This search addresses the biaxial strain in the (100) plane at which Y2PCl3 (P4/mmm) attains a strain normal to the plane of −0.26 % (tolerance 0.03 %), using VASP at the PBEsol level. No settings other than -1.5, -0.75, +0.75 and +1.5 % were available for the calculations.

A value of 0.27 % results from the initial calculation at −1.5 %. −0.75 % was tried next, because the value so far was too high and a crystal that is stretched in a plane usually gets thinner across it. It gave 0.14 %. Linear estimation based on the last two runs gives a setting of about +1.56 %. The run at +1.5 %, the closest available, results in −0.27 %. With this value, the target of −0.26 % is reached within the tolerance after three runs, and the search was stopped.